**Matching a wanted net spin moment per atom across films with (0001) faces**

Target: a net spin moment per atom of 2.31 μB within 0.06 μB, among 8 films with (0001) faces. Each candidate is calculated in turn with PBE in CP2K. Geometries come from a relaxation with PBEsol.

From previous calculations, the candidates have the following densities of states near the Fermi level:

| candidate | crystal structure | film | DOS within 0.2 eV of the Fermi level (states/eV per atom) |
|---|---|---|---|
| LiFe6Ge4(0001) | R-3m | 6.4 Å | 0.7 |
| Fe6SiSn(0001) | – | 8 Å, Si at the surface | 0.8 |
| TiOF(0001) | R-3m | 5.8 Å | 0.7 |
| Mn3Sn(0001) | P6_3/mmc | 4.2 Å | 1.2 |
| Zr3Ti2(0001) | – | 13 Å, Ti at the surface | 1.3 |
| GaFe6Sn(0001) | – | 8 Å, Ga at the surface | 0.8 |
| Fe3Sn(0001) | – | 8 Å, Sn at the surface | 0.8 |
| VWSi4(0001) | – | 9 Å, V at the surface | 0.5 |

In earlier results for films with (0001) faces, densities of states near the Fermi level and net spin moments per atom mostly rise together: a higher density of states near the Fermi level usually means a larger net spin moment per atom. This guides the choice.

First candidate: Fe6SiSn(0001), 1.75 μB. Since the target is undershot, the next candidate is Mn3Sn(0001), whose density of states near the Fermi level is higher at 1.2 states/eV per atom, and it returns 2.31 μB. Match found after two runs: this crystal meets 2.31 μB within tolerance.